**Notes on share of As replaced by P and the target bulk modulus of GaAs (zinc blende)**

Goal for GaAs (zinc blende): find the share of As replaced by P that gives a bulk modulus of 57 GPa, to within 1 GPa. Runs are done in tblite 0.8.0 at the GFN1-xTB level. The available settings are 0, 25, 50 and 75 %, and no others can be run.

At 75 % the result is 66 GPa.
With the first run at the end of the range and the result too high, the search can only go one way. 25 % comes next and gives 61 GPa.
Continuing past the last setting, 0 % is tried and yields 57 GPa.
Target reached, and the search ends after three runs.